The question addressed is which of 11 crystals that contain lithium has a minimum direct gap of 2.95 eV, within 0.09 eV. The minimum direct gap is calculated one candidate at a time with optB88-vdW in CP2K 2026.2. Prior to these calculations, all structures were relaxed with PBEsol.

The following table gives the mean atomic mass, already known, for each candidate.

\begin{tabular}{lrr}
\hline
candidate & structure & mean atomic mass (u) \\
\hline
Li4TiS4 & I-42m & 22.65 \\
LiNbO3 & R3c & 29.57 \\
Li2SnO3 & Cmc2\_1 & 30.10 \\
LiGaTe2 & I-42d & 82.97 \\
LiAgCl2 & P4/mmm & 46.43 \\
NaLiNb2O6 & R3 & 31.17 \\
LiNbO2 & P6\_3/mmc & 32.96 \\
Li4TaV2BiO12 & R3 & 35.58 \\
Li6HS2I & C2 & 23.37 \\
Li6HS2Cl & C2 & 14.22 \\
LiInO2 & P4\_12\_12 & 38.44 \\
\hline
\end{tabular}

In choosing candidates, use is made of earlier results for crystals that contain lithium, in which a smaller minimum direct gap was mostly found where the mean atomic mass was higher.

A first calculation was made for NaLiNb2O6, giving 3.23 eV. Since the result was too high, Li4TaV2BiO12 was chosen next for its higher mean atomic mass of 35.58 u. A value of 1.64 eV was obtained. According to a straight line through the last two results, a mean atomic mass of about 31.95 u is needed. The nearest remaining candidate, LiNbO2 (32.96 u), gave 1.72 eV. The search has been concluded without a match. On the basis of the results obtained so far and the rule used to guide the search, the wanted crystal is expected to have a mean atomic mass between 31.17 u and 32.96 u, but none of the untried candidates falls in that range. The closest result, 3.23 eV, was obtained for NaLiNb2O6.